# Matching a wanted band gap among crystals that contain nitrogen

Can one of 12 crystals that contain nitrogen reach a band gap of 1.22 eV? A match within 0.20 eV counts. We test candidates one after another with r2SCAN, run in the unnamed code.

One property is known from the start: the mean atomic mass. The table lists it for every candidate.

| candidate | mean atomic mass (u) |
|---|---|
| HfTaN2 (P-6m2) | 96.86 |
| BeAl2SiN4 (I-42m) | 18.39 |
| ScAl3Ga2N6 (P3m1) | 29.12 |
| NbCuN2 (R-3m) | 46.12 |
| AlB3N4 (P6_3mc) | 14.43 |
| Sc3InN4 (Pmmm) | 38.21 |
| Sr6SeCN2 (P4/mmm) | 64.47 |
| Sc6AsN5 (P31m) | 34.56 |
| BaZrN2 (P4/nmm) | 64.14 |
| InAlN2 (P-3m1) | 42.45 |
| In2Co6CN (Fm-3m) | 60.93 |
| Ti3Cr2N5 (C2/m) | 31.76 |

The choice follows a trend seen in earlier results for crystals that contain nitrogen. In these crystals, the band gap mostly falls as the mean atomic mass rises. A higher mean atomic mass usually means a smaller band gap.

First up is In2Co6CN, with a band gap of 0.00 eV. The result is below the target. We turn to a crystal with a lower mean atomic mass: NbCuN2, at 46.12 u. Its result is 0.46 eV. A straight line through the last two results puts the target at a mean atomic mass of about 21.65 u. Of the crystals left, BeAl2SiN4 comes closest, at 18.39 u. It gives 4.04 eV. A linear estimate puts the ideal mean atomic mass at about 40.23 u. Among those left, Sc3InN4 is nearest with 38.21 u. It gives 1.09 eV. This is the crystal the search was looking for.